Among 10 crystals of space group C2 that contain sulfur, we look for one with a longitudinal speed of sound of 3.577 km/s, to within 0.100 km/s. Candidates are calculated one after another with SevenNet-l3i5 in SevenNet. For all candidates, the mean atomic mass is known in advance:

| candidate | mean atomic mass (u) |
|---|---|
| PtSn3Se2S6 | 75 |
| Sc4SeS2O3 | 37 |
| Si2TeS3 | 47 |
| Sc4Se2SO3 | 42 |
| In2Cu2SeS3 | 66 |
| MgGa2Se2S2 | 55 |
| In4SeS5 | 70 |
| Cs2AlGaS4 | 61 |
| Si4Se7S | 58 |
| Sn4Se7S | 88 |

Earlier results hold a useful trend for crystals of space group C2 that contain sulfur. Their longitudinal speeds of sound mostly fall as their mean atomic masses rise, so a higher mean atomic mass points to a lower longitudinal speed of sound, and this guides the choice.

We start with Cs2AlGaS4 and obtain 2.530 km/s.

Below the target: the next choice is Sc4Se2SO3, with a lower mean atomic mass of 42 u, giving 5.730 km/s.

From a straight line through the two latest results, the target lies at a mean atomic mass of roughly 55 u. We take MgGa2Se2S2, with 55 u, and obtain 4.002 km/s.

A straight line through the last two points reaches the target at a mean atomic mass near 58 u. Closest among the rest is Si4Se7S, with 58 u, giving 3.177 km/s.

The search ends without a match. From the results so far and the rule that guided the search, the wanted crystal should have a mean atomic mass between 55 u and 58 u. None of the untried candidates falls in that range. The closest result is that of Si4Se7S, with 3.177 km/s.